**Searching crystals that contain gallium for a chosen minimum direct gap**

The question was which of 12 crystals that contain gallium had a minimum direct gap of 2.3 eV, within 0.1 eV. We calculated the minimum direct gap one candidate at a time, with PBEsol+D3 in GPAW 26.7.0. All the crystal structures had been relaxed beforehand with r2SCAN, and those were the structures the calculations used. We already had the mean atomic mass for each candidate, as the table below shows.

```
candidate  structure  mean atomic mass (u)
GaAgO2          R-3m                  52.4
Al3GaAsP3       Pmm2                  39.8
GaAgSe2        I-42d                  83.9
Ga2O3           C2/m                  37.5
Ga3AlN4           Cm                  36.5
AlGa2As3          Cm                  65.2
AlGa4As4P       Imm2                  63.7
AlGa2P3           Cm                  43.2
GaAgO2          P3m1                  52.4
AlGa3P4           Cm                  45.0
Ga4GeO8         C2/m                  36.9
AgGaS2          P3m1                  60.4
```

We relied on a trend from earlier results for crystals that contain gallium: a higher mean atomic mass mostly came with a smaller minimum direct gap. Our first calculation was for GaAgO2 (P3m1) and gave a minimum direct gap of 1.3 eV. That was too low, so the next crystal had a lower mean atomic mass. It was Ga3AlN4, with 36.5 u, and it gave 2.5 eV. The linear estimate from the last two results gave a mean atomic mass of about 39.2 u for the target. Nearest among the rest was Al3GaAsP3, at 39.8 u, with a result of 1.4 eV. From the last two results, a straight line gave about 37.1 u as the mean atomic mass to aim for. Among the remaining crystals Ga4GeO8 was closest, at 36.9 u, and it gave 2.3 eV. That matched the target of 2.3 eV, and the search ended after four runs.